### The minimum direct gap of TiSnPb2O6 (P4mm) as a function of pressure

We look for the pressure at which the minimum direct gap of TiSnPb2O6 (P4mm) reaches 3.238 eV, within 0.010 eV, using HSE06 in VASP 6.6.1. Geometries were relaxed with PBEsol before the runs reported here. We can run at 0, 3, 6 and 12 GPa only.

Starting at 6 GPa, the calculation yields 3.181 eV. This lies below the target. A second run at 3 GPa sets the direction and gives 3.244 eV. The target of 3.238 eV is thus met within the tolerance after two runs.